### MgSO4 (Cmcm): solving for the biaxial strain in the (001) plane at a wanted band gap

For MgSO4 (Cmcm), I searched for the biaxial strain in the (001) plane that gives a band gap of 6.837 eV within 0.006 eV, using LAK in VASP. All calculations use structures relaxed previously with r2SCAN. Only -1.5, -1, -0.5 and 0 % can be run, and nothing in between.

At 0 % the result is 6.716 eV. Too low at the extreme setting means the remaining settings are all on one side. The next run uses -0.5 % and returns 6.761 eV.

Fitting a line through the last two results puts the target near -1.34 %. I ran the nearest setting, -1.5 %: 6.840 eV. That is close enough to 6.837 eV to be within the tolerance, so no further runs are needed.